### Locating a given maximum zone-centre phonon frequency without LO shift among crystals that contain arsenic

Among 13 crystals that contain arsenic, a crystal with a maximum zone-centre phonon frequency without LO shift of 983.2 cm⁻¹, to within 20.0 cm⁻¹, was sought. Candidates were calculated one after another with GFN1-xTB, using tblite. The following table records the bulk modulus of the candidates, taken from calculations made earlier.

| candidate | bulk modulus (GPa) |
|---|---|
| B5As2N3 (Imm2) | 242 |
| AlGa2As2P (I-4m2) | 62 |
| Al8AsP7 (Pmm2) | 69 |
| Al6AsP5 (R3) | 69 |
| In4As3P (Pmm2) | 56 |
| Al4SbAsP2 (Pmm2) | 69 |
| B3AsP2 (Cm) | 159 |
| Al5BAs6 (Pmm2) | 76 |
| AlGa7Sb2As6 (R3) | 56 |
| Al5As3P2 (Imm2) | 68 |
| In4AsP2N (R3m) | 61 |
| Al2Ga4As5P (P3m1) | 61 |
| AlGa6As5N2 (Cm) | 63 |

The choice of candidates was guided by earlier results for crystals that contain arsenic, in which the maximum zone-centre phonon frequency without LO shift was mostly higher where the bulk modulus was higher. For AlGa7Sb2As6, the first candidate, the calculated maximum zone-centre phonon frequency without LO shift was 330.5 cm⁻¹. As the value fell short of the target, the next candidate was B5As2N3, whose bulk modulus was higher at 242 GPa. The result was 987.0 cm⁻¹. The value agreed with the target of 983.2 cm⁻¹, so this crystal was taken as the one sought.